Searching crystals that contain boron for a target effective hole mass

Target: an effective hole mass of 0.80 mₑ, within 0.06 mₑ, among 12 crystals that contain boron. Candidates were calculated one by one with r2SCAN in the unnamed code.

For each candidate, the minimum direct gap from earlier calculations is as follows:

```
candidate          minimum direct gap (eV)
Ga5BP6 (Cm)                           1.86
Al3BAsP3 (Pmm2)                       1.09
InAg2BS4 (I-4)                        1.73
LiPbBO4 (I-4)                         2.16
GaBP2 (P-4m2)                         0.99
Al2GaB3As6 (P3m1)                     0.43
AlIn4BN6 (P3m1)                       0.38
B2PN (P3m1)                           1.10
B4P3N (R3m)                           1.14
BSbO4 (I4_1/amd)                      2.43
AlAg2BS4 (I-4)                        2.74
GaAg2BS4 (I-4)                        2.26
```

Among earlier results for crystals that contain boron, those with a larger minimum direct gap mostly have a larger effective hole mass, which guides the choice here. For GaBP2, the first candidate, the effective hole mass is 0.24 mₑ. The value is too low, so the next candidate, InAg2BS4, has a larger minimum direct gap (1.73 eV). It yields 0.78 mₑ. This crystal matches the target of 0.80 mₑ, and the search stops.